### Identifying one of the crystals that contain zinc with a specified mean nearest-neighbour distance

Among 13 crystals that contain zinc, a crystal with a mean nearest-neighbour distance of 1.7739 Å is sought, within a tolerance of 0.0200 Å. Each candidate is calculated in turn, with PBEsol in GPAW. As a guide, the mean atomic mass of each candidate is tabulated below.

<table>
<tr><th>candidate</th><th>mean atomic mass (u)</th></tr>
<tr><td>Zn6Cd2TeSeS6 (Pm)</td><td>64</td></tr>
<tr><td>Zn2CdTe3 (C222)</td><td>104</td></tr>
<tr><td>Zn2PbN2 (P2/m)</td><td>73</td></tr>
<tr><td>ZnS (P4_2/mnm)</td><td>49</td></tr>
<tr><td>Zn2SeS (P-4m2)</td><td>60</td></tr>
<tr><td>ZnCuAs (half-Heusler)</td><td>68</td></tr>
<tr><td>ZnCrFeCo (F-43m)</td><td>58</td></tr>
<tr><td>CaZnO2 (P-4m2)</td><td>34</td></tr>
<tr><td>Mg2Zn2Te3S (Cm)</td><td>74</td></tr>
<tr><td>Mg2ZnCdSe4 (Cm)</td><td>68</td></tr>
<tr><td>V2Zn2O7 (C2/m)</td><td>31</td></tr>
<tr><td>ZnPb3Te3Se (P4/mmm)</td><td>144</td></tr>
<tr><td>Li2ZnCl4 (spinel)</td><td>32</td></tr>
</table>

Previous results for crystals that contain zinc point to a common tendency, namely that a higher mean atomic mass mostly accompanies a larger mean nearest-neighbour distance. This informs the choice.

First, Li2ZnCl4 was calculated, giving 2.3476 Å. The value lies above the target. The next calculation was for V2Zn2O7, which has a lower mean atomic mass (31 u), and the result was 1.7679 Å. This identifies the crystal in question, and no further candidates were examined.